# Screening crystals of three elements for a specified Young's modulus

Which of these 10 crystals of three elements reaches a Young's modulus of 120.0 GPa, within 9.0 GPa? Candidates are calculated singly with SevenNet-0 in SevenNet 0.13.0.

Start from volume per atom, known for each candidate from earlier calculations.

| candidate | structure | volume per atom (Å³) |
|---|---|---|
| Si5Sn2C | P-42m | 20.07 |
| Co6WMo | P4/mmm | 11.62 |
| TiMoN2 | R-3m | 9.60 |
| KInPd | half-Heusler | 28.00 |
| YZrB4 | Immm | 11.08 |
| ScZrCo4 | F-43m | 13.58 |
| TaMoN2 | Imm2 | 10.80 |
| CeSnO4 | C2/c | 13.38 |
| TiIn3O6 | R3 | 12.76 |
| In2CO | P3m1 | 16.93 |

Earlier results for crystals of three elements show that a larger volume per atom mostly goes with a lower Young's modulus. This guides the choice. The search begins with TaMoN2, giving 284.7 GPa. To bring the value down, we choose a larger volume per atom. Si5Sn2C has 20.07 Å³ and gives 67.2 GPa. By a straight line through the last two points, the target needs a volume per atom near 17.82 Å³. In2CO, with 16.93 Å³, is closest among the rest and yields 98.4 GPa. The last two results, on a straight line, meet the target at a volume per atom of about 14.76 Å³. Nearest among those left: ScZrCo4, 13.58 Å³, giving 114.7 GPa. This is the crystal sought, found after four runs.